Question: at what thickness of a hydrogen-capped film with (11-20) faces does the ionisation energy of SiGe3 (P3m1) reach 5.123 eV, within 0.030 eV? I answered this with HSE06 calculations in VASP 6.6.1. The input structures are PBEsol-relaxed. Only 5.9, 7.9, 9.9 and 11.8 Å can be run, and nothing in between.

The initial calculation at 5.9 Å gives 5.457 eV. Result of the first run is too high, and it was taken at the outermost setting. The search therefore continues on the only side left, with 9.9 Å, giving 4.923 eV. With the target between the values at 5.9 Å and 9.9 Å, a run at 7.9 Å gives 5.112 eV. This meets the target within the tolerance. Total: three runs.